### Pressure as a control on the lattice parameter c of K2Li2AsBr (R3m)

Our target is a lattice parameter c of 26.268 Å for K2Li2AsBr (R3m), within 0.060 Å. We vary the pressure and calculate each setting with PBEsol in VASP 6.6.1. Here the calculation accepts only a few settings, namely 0, 0.5, 1 and 2 GPa.

We start with 2 GPa and obtain 25.106 Å.

The last value is too low, and pressure usually shortens the lattice parameters. So we step to 0.5 GPa, where the calculation returns 25.927 Å.

A linear estimate from the last two runs points to about -0.12 GPa. We run at 0 GPa, the closest setting we have, and get 26.261 Å.

We are now within the tolerance, so no further run is needed. The search takes three runs in total.